Among 10 crystals that contain aluminium, is there one whose bulk modulus comes to 170 GPa, within 6 GPa? The bulk modulus of each candidate is worked out in turn, using PBEsol in VASP 6.6.1. Here are the candidates alongside their formation energy, as found in earlier calculations.

```
candidate          formation energy (eV/atom)
Sc3AlO (Pm-3m)                          -1.55
ScAlIn2N4 (R-3m)                        -0.69
Al6Ag (R-3)                             -0.01
ZrZn2Al (P4/mmm)                        -0.42
Al3NiRhIr (P4mm)                        -0.90
AlPt3 (I4/mcm)                          -0.72
TaAl5CuW (P4/mmm)                       -0.15
V2AlC (R-3m)                            -0.49
Al2CdTe4 (I-4)                          -0.40
Al3CoIr2 (P-3m1)                        -0.84
```

The choice is guided by what earlier results show for crystals that contain aluminium: those with a higher formation energy mostly have a lower bulk modulus.

We start with ZrZn2Al, which gives 112 GPa.

The result falls short, pointing to a crystal with a lower formation energy. We take Al3CoIr2, at -0.84 eV/atom, and obtain 228 GPa.

A linear estimate from the two latest results places the target at about -0.63 eV/atom in formation energy. ScAlIn2N4, at -0.69 eV/atom, is the closest remaining candidate, giving 204 GPa.

A straight line through the last two points suggests a formation energy near -0.48 eV/atom. Of those left, V2AlC (-0.49 eV/atom) comes closest, and yields 174 GPa.

This crystal is the one the search set out to find.